Calculations with PBEsol in VASP are used to find at which share of Pd replaced by Cu the linear thermal expansion coefficient at 300 K of Pd (fcc) comes to 14.3 ×10⁻⁶/K, within 0.2 ×10⁻⁶/K. Runs are possible only at 0, 25, 50, 75 and 100 %.

A first calculation at 75 % yields 12.6 ×10⁻⁶/K.
Too low. A second run at 50 % is needed to see the trend. It gives 12.2 ×10⁻⁶/K.
That moved away from the target. We switch to 100 % and get 14.2 ×10⁻⁶/K.
This lies within the tolerance. The search stops here, after three runs.